Screening crystals of space group Pm for a specified Young's modulus

A crystal with a Young's modulus of 62 GPa, within 9 GPa, was sought among 8 crystals of space group Pm. The Young's modulus was calculated for one candidate after another with PET-MAD-S 1.6 in UPET. From earlier calculations, the following values of mean nearest-neighbour distance are available for the candidates:

```
candidate,mean nearest-neighbour distance (Å)
TiTaVWC2,2.0973
Sc2Sb2Te5Se,2.8698
Ta2W2Si5Ge3,2.6388
LaZr3Si4,2.6331
Cu5AgSn2,2.6462
Ru3Mo3P2,2.4315
ZrWC,2.3895
TiNb2MoS8,2.3905
```

Earlier results for crystals of space group Pm show that those with a larger mean nearest-neighbour distance mostly have a lower Young's modulus, and this was used to guide the choice of candidates.

The search was started with TiTaVWC2, which gave 277 GPa.

To bring the result down, LaZr3Si4 was taken next, as its mean nearest-neighbour distance of 2.6331 Å is larger. It gave 172 GPa.

The result exceeded the target, and Sc2Sb2Te5Se, whose mean nearest-neighbour distance was 2.8698 Å, was chosen for its larger mean nearest-neighbour distance. It gave 47 GPa.

To bring the result up, Cu5AgSn2 was taken next, as its mean nearest-neighbour distance of 2.6462 Å is smaller. It gave 92 GPa.

Based on the runs so far and the rule that guided them, a mean nearest-neighbour distance between 2.6462 Å and 2.8698 Å would be required. None of the remaining candidates lies in that interval, so the search has been ended. Sc2Sb2Te5Se came closest, at 47 GPa.